On the pressure required for a given mean nearest-neighbour distance of AlNi2Ag (F-43m)

The task is to find the pressure at which the mean nearest-neighbour distance of AlNi2Ag (F-43m) reaches 2.5355 Å, within 0.0030 Å. This is answered by calculations with LAK in VASP. The settings for which runs can be made are limited to 0, 3, 6 and 12 GPa. Values between or beyond these cannot be calculated.

The search begins at 0 GPa, where the result is 2.5976 Å.
The current value is too high. It is known that pressure usually brings the atoms closer together, so the search continues with 6 GPa, which yields 2.5654 Å.
The straight line through the two most recent results meets the target at roughly 11.6 GPa. At 12 GPa, the nearest setting available, the result is 2.5371 Å.
This result is acceptable within the tolerance, which ends the search.

The following table records each of the runs described above, in the order in which they were made.

| pressure (GPa) | mean nearest-neighbour distance (Å) |
|---|---|
| 0 | 2.5976 |
| 6 | 2.5654 |
| 12 | 2.5371 |